Out of 13 crystals that contain selenium, which one has a longitudinal speed of sound of 2.87 km/s, within 0.10 km/s? We calculate longitudinal speed of sound one candidate at a time with r2SCAN in VASP 6.6.1. Here's the mean atomic mass of each candidate, which we already know:

```
candidate	mean atomic mass (u)
Hg3SeS2 (Imm2)	124.1
HfSe (NiAs type)	128.7
CaMgSe2 (P4/mmm)	55.6
Be2Cd3Se4S (I-4m2)	70.3
Mg2SeS (P-4m2)	39.9
Hg4TeSe2S (P3m1)	140.0
CsKCdSe2 (P-4m2)	88.5
HgCdSe2 (R3m)	117.7
MnSe (zinc blende)	67.0
Rh3Ge2Se2 (R-3m)	87.4
Cd3HgSeS3 (P3m1)	89.1
VSe (WC type)	65.0
Hg4TeSe3 (P3m1)	145.9
```

Earlier results for crystals that contain selenium show that those with a higher mean atomic mass mostly have a lower longitudinal speed of sound. We can use that to guide the choice.

Our first calculation is for Cd3HgSeS3, and it gives 3.78 km/s. Too high. Next is HgCdSe2, whose mean atomic mass is higher at 117.7 u, and it gives 3.23 km/s. Fitting a straight line through the last two results, we'd want a mean atomic mass of roughly 136.4 u. Hg4TeSe2S comes closest among the rest at 140.0 u. It gives 2.92 km/s. This one meets the target of 2.87 km/s within the tolerance, which makes it the crystal we were after.